## Finding the pressure that gives Al2Cu5Pt (R-3m) a set lattice parameter c

VASP calculations with r2SCAN guide the search. The target is a lattice parameter c of 20.17 Å for Al2Cu5Pt (R-3m), within 0.01 Å. We vary the pressure. We can run the calculation only at 0, 2, 4 and 6 GPa.

We start at 0 GPa. The result is 20.32 Å. Our current result is too high. Because pressure usually shortens the lattice parameters, we choose 4 GPa next. That run gives 20.17 Å. This is close enough. We end the search here.